## Which pressure gives Hf3Al3C5 (P6_3/mmc) the density we want

What pressure puts the density of Hf3Al3C5 (P6_3/mmc) at 8.603 g/cm³? Within 0.010 g/cm³ is good enough. We try settings one by one with SevenNet-0 in SevenNet 0.13.0. We can't pick any setting we like. We can run at 0, 2, 4 and 6 GPa, and only there.

The first run is at 0 GPa, and it gives 8.515 g/cm³. Right now we are too low. Here is the physics: pressure raises the density. That points to 2 GPa. The result is 8.599 g/cm³. That is within the tolerance. We stop here.